Screening films that contain arsenic for one particular electron affinity

Among 8 films that contain arsenic, we look for an electron affinity of 4.69 eV, within 0.03 eV. Calculations with HSE06 in the unnamed plane-wave code handle one candidate at a time. The crystal structures were relaxed beforehand with PBE. The band gap of every candidate is known from previous calculations. Here they are.

```json
[
  {"candidate": "Al6As5P(10-10)", "crystal structure": "P31m", "film": "12.0 Å", "band gap (eV)": 2.27},
  {"candidate": "GaIn4As5(010)", "crystal structure": "Imm2", "film": "10.8 Å", "band gap (eV)": 1.18},
  {"candidate": "In4CdAs4S(11-20)", "crystal structure": "R3m", "film": "4.3 Å", "band gap (eV)": 2.16},
  {"candidate": "Ga5As4P(11-20)", "crystal structure": "R3m", "film": "8.1 Å", "band gap (eV)": 1.74},
  {"candidate": "In4SbAs3(11-20)", "crystal structure": "P3m1", "film": "11.1 Å", "band gap (eV)": 1.10},
  {"candidate": "Al3GaInAs5(11-20)", "crystal structure": "R3m", "film": "6.2 Å", "band gap (eV)": 0.93},
  {"candidate": "Al2Ga3AsP4(11-20)", "crystal structure": "R3m", "film": "7.9 Å", "band gap (eV)": 1.96},
  {"candidate": "In2AsP(11-20)", "crystal structure": "R3m", "film": "4.3 Å", "band gap (eV)": 2.35}
]
```

For films that contain arsenic, the band gap and the electron affinity tend to move in opposite directions. Earlier results show that a larger band gap mostly means a smaller electron affinity. The search follows that hint. We start with In4SbAs3(11-20). The calculation gives 4.05 eV. The result is too low. The next pick is Al3GaInAs5(11-20), with a smaller band gap of 0.93 eV. It returns 4.68 eV. That makes this crystal the answer. It took two runs to find it.